Looking through crystals of space group Fm-3m for a target band gap

The goal here is to find, among 12 crystals of space group Fm-3m, a crystal with a band gap of 8.1 eV, within 0.2 eV. Each candidate is calculated separately with HSE06 in VASP 6.6.1. Before these calculations, the structures had been relaxed with another method, PBE.

Before the search begins, the mean atomic mass is known for every candidate. The table lists these values.

| candidate | mean atomic mass (u) |
|---|---|
| K2YAuCl6 | 57.68 |
| Cs2RbGaF6 | 53.50 |
| Cs2PtI6 | 135.81 |
| Cs2SnI6 | 127.33 |
| Cs2LiInBr6 | 86.70 |
| Cs2GaAgF6 | 55.74 |
| Cs2CuAsI6 | 116.57 |
| Ba2LiOsO6 | 56.78 |
| Cs2PbCl6 | 76.19 |
| Rb2NiF6 | 38.18 |
| Cs2CuAsCl6 | 61.70 |
| Cs2TiCl6 | 58.49 |

For crystals of space group Fm-3m, a higher mean atomic mass has mostly gone together with a smaller band gap in earlier results, and this helps us decide which candidate to try.

1. The search starts with Cs2PtI6, which gives 1.4 eV.
2. Since the result is below the target, we look for a lower mean atomic mass. Cs2RbGaF6, at 53.50 u, gives 8.0 eV.

That is close enough to 8.1 eV, and the search among the crystals is complete.